Problem: find the strain along [0001] under uniaxial stress for which the uniaxial stress of HfTa5C6 (P-3m1) is 4.3 GPa, within 0.9 GPa. Method: calculations with PET-OMat-S, carried out in UPET. Calculations can only be carried out at the following settings: -2.4, -1.2, +1.2 and +2.4 %.

We start at +2.4 %. The result is 9.2 GPa. The value so far is too high. Since more stretching needs more tensile stress, the next setting to try is +1.2 %, which gives 4.7 GPa. This meets the target of 4.3 GPa within the tolerance, and the search ends.